**Matching a wanted density among crystals that contain silicon**

Among 8 crystals that contain silicon, we look for one with a density of 9.459 g/cm³, within 0.200 g/cm³. The density is calculated with PBE in VASP 6.6.1 for one candidate after another.

The following table gives the mean atomic mass of all candidates, known before the search begins.

| candidate | mean atomic mass (u) |
|---|---|
| SiSe3 (Pm-3n) | 66.2 |
| Si2N (Pnnm) | 23.4 |
| K3ScSi (P6/mmm) | 38.1 |
| Zr3Si (Cu3Au type) | 75.4 |
| IrSiO (Pm) | 78.8 |
| RbZr2Si3 (Pmm2) | 58.7 |
| SiGe (P6_3/mmc) | 50.4 |
| GaSi (Pnma) | 48.9 |

A useful guide comes from earlier results for crystals that contain silicon. Those with a higher mean atomic mass mostly have a higher density, so we pick candidates with this in mind.

Starting with Zr3Si, we obtain 6.263 g/cm³. Since we are below the target, we choose a crystal with a higher mean atomic mass. IrSiO, at 78.8 u, gives 9.390 g/cm³. This crystal meets the requirement, which completes the search.